# Which of the selenium vacancies in crystals that contain sulfur has the wanted defect formation energy

Which crystal, of 13 selenium vacancies in crystals that contain sulfur, reaches a defect formation energy of 1.420 eV, within 0.070 eV? Candidates are calculated singly with PBE+D3(BJ) in GPAW. The table lists the maximum shift of a host atom of each candidate, taken from earlier calculations.

```
candidate    crystal structure                                                                defect  max. shift of a host atom (Å)
Ga3InSe3S                 P3m1                            Se vacancy (site 3 of 3), cell of 31 atoms                           0.19
Ga8Te3Se3S2               P3m1                            Se vacancy (site 2 of 3), cell of 47 atoms                           0.33
VMoSe2S2                  P3m1                            Se vacancy (next to 3 V), cell of 23 atoms                           0.53
Nb2Se3S                   P3m1                            Se vacancy (site 3 of 3), cell of 23 atoms                           0.44
WSeS                     P-3m1                                          Se vacancy, cell of 23 atoms                           0.08
Ga8Te2Se5S                  Pm                            Se vacancy (site 2 of 5), cell of 31 atoms                           0.45
WMoSe3S                   P3m1                            Se vacancy (site 1 of 3), cell of 23 atoms                           0.04
Sn2SeS3                   P3m1  Se vacancy, +1% biaxial strain in the (0001) plane, cell of 23 atoms                           0.59
VMoSe3S                   P3m1                            Se vacancy (site 3 of 3), cell of 23 atoms                           0.06
Ga4SeS3                   Imm2                                          Se vacancy, cell of 31 atoms                           0.41
VMoSeS3                   P3m1                                          Se vacancy, cell of 23 atoms                           0.05
HfSeS                     P3m1                                          Se vacancy, cell of 26 atoms                           0.30
NbWSe3S                   P3m1                            Se vacancy (site 1 of 3), cell of 23 atoms                           0.09
```

The choice is guided by earlier results for selenium vacancies in crystals that contain sulfur: where the maximum shift of a host atom is larger, the defect formation energy is mostly lower.

For the Se vacancy in VMoSe2S2, the first candidate, the defect formation energy comes out as 1.781 eV.

Above the target. The Se vacancy in Sn2SeS3 has a larger maximum shift of a host atom, 0.59 Å, and gives 1.467 eV.

The result lies within the tolerance, so this is the crystal being sought.